The target is a longitudinal speed of sound of 5.7 km/s, with a tolerance of 0.2 km/s. We compute candidates from 8 crystals that contain aluminium one after the other, using PBE in VASP.

We take the mean nearest-neighbour distance of each candidate from earlier calculations and collect it in the table below.

```
candidate         structure  mean nearest-neighbour distance (Å)
InAlSb2               P-4m2                               2.7514
GaAlSb2                 R3m                               2.6939
Al2PN                 P-4m2                               2.0737
Al3In3Sb2As3P          P31m                               2.5406
Al2In3As4P              R3m                               2.5241
Al4As3P                 R3m                               2.4425
Al2InN3              Cmc2_1                               1.9502
AlInHg         half-Heusler                               2.9078
```

Among crystals that contain aluminium, a larger mean nearest-neighbour distance has mostly gone together with a lower longitudinal speed of sound in earlier results, and the search makes use of this.

1. We begin with Al2PN and find 8.6 km/s.
2. Since the result is too high, we go to a larger mean nearest-neighbour distance: Al2In3As4P, at 2.5241 Å, gives 4.6 km/s.
3. From a linear estimate through the last two points, the target lies at a mean nearest-neighbour distance of about 2.4002 Å. Al4As3P, at 2.4425 Å, comes closest and returns 6.2 km/s.

The search ends here without a match. The results so far and the search rule place the wanted mean nearest-neighbour distance between 2.4425 Å and 2.5241 Å, but none of the untried candidates falls in that range. The closest value comes from Al4As3P, at 6.2 km/s.